We search 12 crystals of space group Pnma for one whose volume per atom equals 11.5 Å³ within 0.5 Å³. Each candidate in turn gets a calculation with r2SCAN in the unnamed plane-wave code.

We start from the mean atomic mass of each candidate, which the table gives:

<table>
<tr><th>candidate</th><th>mean atomic mass (u)</th></tr>
<tr><td>CaRuO3</td><td>37.83</td></tr>
<tr><td>PtGe</td><td>133.86</td></tr>
<tr><td>NiGe</td><td>65.66</td></tr>
<tr><td>SnTeO5</td><td>46.62</td></tr>
<tr><td>RhGe</td><td>87.77</td></tr>
<tr><td>Ag3PO4</td><td>52.32</td></tr>
<tr><td>LaInSe3</td><td>98.13</td></tr>
<tr><td>SnS</td><td>75.38</td></tr>
<tr><td>SrZnO2</td><td>46.25</td></tr>
<tr><td>Sc2Se3</td><td>65.37</td></tr>
<tr><td>PdGe</td><td>89.53</td></tr>
<tr><td>BaI2</td><td>130.38</td></tr>
</table>

To choose among the candidates, the search uses what earlier results show for crystals of space group Pnma, namely that a higher mean atomic mass mostly comes with a larger volume per atom.

We begin with LaInSe3 and obtain 26.9 Å³. The result lies above the target. We therefore turn to SrZnO2, whose mean atomic mass of 46.25 u is lower, and obtain 13.7 Å³. Since the value is too high, we choose CaRuO3, with a lower mean atomic mass of 37.83 u. The calculation gives 11.3 Å³. The crystal thus fulfils the condition, and the search ends after three runs.